The aim is to find, among 8 crystals that contain arsenic, one whose effective hole mass comes to 0.38 mₑ, within 0.01 mₑ. I ran MS0 in VASP for one candidate at a time.

Here are the candidates with their band gap, as found in earlier calculations:

| candidate | structure | band gap (eV) |
|---|---|---|
| In3AsP2 | Imm2 | 0.616 |
| TiIrAs | half-Heusler | 0.790 |
| Al2AgAsSe2 | I-4m2 | 1.436 |
| Ga3SbAsP | Imm2 | 0.562 |
| Al3AsP2 | Imm2 | 2.040 |
| B3SbAsP | Imm2 | 1.027 |
| Sc2AgAsSe2 | I-4m2 | 1.259 |
| Al3SbAsP | Imm2 | 1.575 |

The choice of candidates follows earlier results for crystals that contain arsenic: there, those whose band gap is larger mostly have an effective hole mass that is larger as well. The search began with Al2AgAsSe2, which gave an effective hole mass of 0.42 mₑ. The result was above the target, so the next run was Sc2AgAsSe2, with its smaller band gap of 1.259 eV. It gave 0.93 mₑ. Here Sc2AgAsSe2 went the wrong way, contrary to the rule of thumb. Clearly more than the band gap matters, and I went on from there. Since the result was too high, the next candidate needed a smaller band gap. I chose Ga3SbAsP, with 0.562 eV, and got 0.11 mₑ. Following a straight line through the last two results leads to a band gap of about 0.791 eV. I ran TiIrAs, the nearest remaining candidate at 0.790 eV, and obtained 0.38 mₑ. This crystal is the one I was looking for, so the search ends here.